This entry follows a search through 13 point defects in crystals that contain magnesium for a change in volume per atom of 1.572 %, within 0.200 %. Each candidate is calculated in turn with LDA, using SIESTA. Earlier calculations give the distance to the site's neighbours of each candidate, listed below.

```
candidate    crystal structure                                                             defect  mean distance to neighbours (Å)
Na2MgZnAs2               P-4m2  Al-doped, −2% biaxial strain in the (001) plane, cell of 24 atoms                            2.772
CaMg2Bi2                 P-3m1                                         Sb-doped, cell of 30 atoms                            3.013
MgZn2CdS4                 Amm2                                         Bi-doped, cell of 32 atoms                            2.774
Mg3SeS2                   P3m1                                         As-doped, cell of 24 atoms                            2.587
MgZnSe2                   P3m1                                                           5.56% Sb                            2.682
MgAgSb            half-Heusler                                          S-doped, cell of 24 atoms                            2.745
Mg7ZnO8                   Cmmm                                                           14.3% Au                            2.246
MgO2                      Pa-3                                         Pb-doped, cell of 48 atoms                            2.417
Mg6SnAs                   Amm2                                                           4.17% Ag                            3.050
Mg2Si             antifluorite                                         As-doped, cell of 24 atoms                            2.798
Mg5ZnO6                   P2/m                                                            8.33% N                            2.101
CaMg5Te6                    Cm                                                             10% Ga                            2.819
Mg3ZnCd2Se6                 Cm                                                            5.56% P                            2.469
```

For point defects in crystals that contain magnesium, earlier results point to a rule: a larger distance to the site's neighbours usually means a smaller change in volume per atom. That guides the choice of candidates.

The search begins with Pb-doped MgO2, at 3.942 %.

The result is above the target, so the next candidate should have a larger distance to the site's neighbours. S-doped MgAgSb, with 2.745 Å, comes out at -1.389 %.

The last two results, joined by a straight line, point to a distance to the site's neighbours near 2.563 Å. Of the remaining crystals, As-doped Mg3SeS2 fits best (2.587 Å). Its result is 1.697 %.

This crystal is the one we were after, and the search ends.